# On the biaxial strain in the (001) plane required for a given mean nearest-neighbour distance of MnFeNi5Pt (Pmm2)

For MnFeNi5Pt (Pmm2), the biaxial strain in the (001) plane is sought at which the mean nearest-neighbour distance equals 2.4581 Å within a tolerance of 0.0020 Å. The calculations are done with PBE in the unnamed plane-wave code. Calculations can be carried out only at the following settings: -3, -2, -1 and 0 %.

The first run, at 0 %, gives 2.4903 Å. The current value is too high. It is known that stretching a crystal usually moves its atoms apart, so the search continues with -1 %, which yields 2.4850 Å. The change was in the right direction but too small. Moving further, to -3 %, gives 2.4581 Å. This result is acceptable within the tolerance, which ends the search.